The question is at which biaxial strain in the (0001) plane the mean nearest-neighbour distance of SnPbSeS (R3m) reaches 2.911 Å, within 0.002 Å. Calculations with PBEsol in GPAW answer it. Runs can be carried out at -2, -1, 0, +1 and +2 % and at no other settings.

The search starts at 0 %. The result is 2.921 Å. The current value is too high. From physics, stretching a crystal usually moves its atoms apart. The search therefore moves to -1 %. This run gives 2.911 Å. This value is close enough to 2.911 Å. The search ends after two runs.